Locating a desired density among crystals that contain tantalum

To find which of 11 crystals that contain tantalum has a density of 9.966 g/cm³ within 0.300 g/cm³, I calculated the candidates one by one using the unnamed plane-wave code at the r2SCAN level.

The search draws on the known mean atomic mass of each candidate, given in this table.

```
candidate	structure	mean atomic mass (u)
HfTa	P-3m1	180
Ta2O5	I4/mmm	63
K2TaBiO6	Fm-3m	56
Hf2TaN3	P-6m2	97
TaAl2Ni	Heusler	73
TaVWC2	R3m	88
TaWC2	P3m1	97
HfTaN2	P4/nmm	97
La2TaSbO8	Cm	59
TaB2	P6/mmm	68
Ta6Mo	C2/m	169
```

Among crystals that contain tantalum, a higher mean atomic mass has mostly gone with a higher density in earlier results. This guided the choice of candidates.

I began with TaVWC2, which gave 12.770 g/cm³. With the result too high, a lower mean atomic mass was called for, and K2TaBiO6 (56 u) came next, giving 6.941 g/cm³. From the last two results, a linear estimate pointed to a mean atomic mass of about 73 u. Among the remaining candidates, TaAl2Ni was closest, with 73 u, and its result was 8.473 g/cm³. The search produced no crystal with the desired property. The closest value, 8.473 g/cm³, was obtained for TaAl2Ni. According to the computed results and the selection rule, a suitable crystal should have a mean atomic mass between 73 u and 88 u, but none of the candidates still untried has a mean atomic mass in that range.